Finding the pressure that gives Al2InP3 (P3m1) a desired minimum direct gap

Using GPAW with PBE+D3(BJ), we looked for the pressure at which Al2InP3 (P3m1) attains a minimum direct gap of 2.156 eV, accepting results within 0.020 eV. Runs are available at 0, 2, 4, 6 and 8 GPa and at no other settings.

Beginning at 0 GPa, we find 1.930 eV. Because the first run was already at a limit of the range and came out too low, the remaining choices all fall on one side. 4 GPa was next in line and produced 2.151 eV. This meets the target of 2.156 eV within the tolerance, which concludes the search.